## The effective electron mass across crystals that contain oxygen and the crystal closest to a target

Out of 11 crystals that contain oxygen, we want the one with an effective electron mass of 0.226 mₑ, within 0.020 mₑ. Candidates are calculated in turn with WC, using ABINIT. The atoms sit where a prior PBEsol relaxation put them. Earlier calculations give the band gap of each candidate. The table below lists them.

| candidate | band gap (eV) |
|---|---|
| SiO2 (I-42d) | 5.931 |
| Mg2HfSnO6 (P4/mmm) | 0.890 |
| CaHfSO2 (P4/mmm) | 2.146 |
| HfSnPb2O6 (P4/mmm) | 2.403 |
| RbKSn2O3 (R-3m) | 0.914 |
| Ba2ZrSnO6 (P4/mmm) | 3.281 |
| AlInO3 (R3m) | 2.156 |
| ZrTiPb2O6 (R3m) | 2.583 |
| ScGa2InO6 (P3m1) | 1.933 |
| LuYO3 (P3m1) | 4.184 |
| Ba2ZrTiO6 (Amm2) | 2.721 |

Among crystals that contain oxygen, a larger band gap has mostly gone with a larger effective electron mass in earlier results. That guides which candidate we try. Starting with AlInO3, we get 0.262 mₑ. Since that is too high, we choose ScGa2InO6, with a smaller band gap of 1.933 eV, and obtain 0.236 mₑ. The search stops with this crystal, since it is the one we were looking for.